This section identifies which of 14 crystals of space group F-43m reaches a minimum direct gap of 1.6 eV to within 0.2 eV. Each candidate is calculated in turn with PBEsol in the unnamed code.

The formation energy of each candidate is known from earlier calculations and is listed below.

| candidate | formation energy (eV/atom) |
|---|---|
| SiPb6O8 | -1.465 |
| CsCuMoS4 | -0.561 |
| CsLiMoS4 | -0.781 |
| Mg4SiGeO8 | -2.612 |
| LiScCo4Se8 | -0.563 |
| SiGe6O8 | -1.508 |
| TiMnRhGe | -0.625 |
| SnSiO4 | -2.008 |
| HfGeO4 | -2.438 |
| CsLiMoO4 | -2.192 |
| LiAlCo4Se8 | -0.492 |
| CsLiMoSe4 | -0.556 |
| Ga2AsP | -0.353 |
| SiGeO4 | -2.176 |

Earlier results for crystals of space group F-43m show that those with a higher formation energy mostly have a smaller minimum direct gap. This guides the choice of candidates.

For SnSiO4, the first candidate, the minimum direct gap comes out as 3.0 eV.

The value is too high. We therefore turn to SiPb6O8, whose formation energy is higher at -1.465 eV/atom, and obtain 2.3 eV.

The linear estimate from the last two results places the target near a formation energy of -0.922 eV/atom. The closest remaining candidate is CsLiMoS4, at -0.781 eV/atom, which yields 1.7 eV.

This crystal is therefore the one sought, found after three runs.